The hunt through elemental crystals for a given elastic constant C12

Among 13 elemental crystals, we look for one whose elastic constant C12 is 27.19 GPa, give or take 6.00 GPa, using optB86b-vdW in VASP to calculate one candidate after another. The following table lists the volume per atom of the candidates, known from earlier calculations.

```
candidate      volume per atom (Å³)
C (diamond)                   5.694
Ag (bcc)                     17.237
Pd (hcp)                     14.953
In (fcc)                     26.550
Au (bcc)                     17.501
Cu (fcc)                     11.662
Sn (P6_3/mmc)                35.776
W (bcc)                      15.820
Au (fcc)                     17.490
Na (bcc)                     36.490
Si (I4/mmm)                  21.418
Ge (P6_3/mmc)                23.905
Ta (bcc)                     17.934
```

Earlier results for elemental crystals show that those with a larger volume per atom mostly have a lower elastic constant C12. This guides the choice of the next candidate. First up is C, which gives 130.95 GPa. The value is above the target, so the next choice is Ta, with a larger volume per atom of 17.934 Å³, and it gives 167.84 GPa. Against the rule of thumb, Ta takes us further from the target. The volume per atom is evidently not the only thing that counts, and the search continues. Since the result is too high, the search turns to Na, whose volume per atom is larger at 36.490 Å³. Its result is 7.18 GPa. A linear estimate from the last two results points to a volume per atom near 34.179 Å³. The closest remaining candidate is Sn, with 35.776 Å³, and its result is 28.28 GPa. That matches the target of 27.19 GPa within the tolerance, so the search ends with this crystal.